### Share of N replaced by P required for a target mean nearest-neighbour distance in GaN (rock salt)

At which share of N replaced by P does the mean nearest-neighbour distance of GaN (rock salt) come to 2.4693 Å, within 0.0200 Å? Calculations with HSE06 in the unnamed plane-wave code are used to answer this. Only the following settings can be computed: 0, 25, 50, 75 and 100 %.

The initial run is at 0 %. It gives 2.1045 Å.

Starting from an extreme setting gave a value that is too low. That leaves settings on one side only, and the next run, with 50 %, gives 2.3631 Å.

A linear estimate based on the last two runs gives roughly 71 %. The next run uses 75 %, nearest to that, and yields 2.4687 Å.

With this result the target of 2.4693 Å is met within the tolerance, after three runs in total.